In this protocol the strain along [1-100] under uniaxial stress is varied until the volume per atom of Bi4Te3S3 (R3m), calculated with PBE+D3(BJ) in VASP 6.6.1, matches 29.071 Å³ within 0.020 Å³. Runs are available at -2, -1, 0, +1 and +2 % and at no other setting.

The search opens with a run at 0 %, which gives 29.176 Å³. As the current result is too high and stretching a crystal usually gives it more volume, the search continues on the side this indicates, with −2 %. That run gives 28.979 Å³. Drawing a straight line through the two most recent results, we estimate that the target is reached near −1.1 %. We therefore run at −1 %, the closest available setting, and obtain 29.080 Å³. The result therefore agrees with the target of 29.071 Å³ within the tolerance, and no further runs are needed.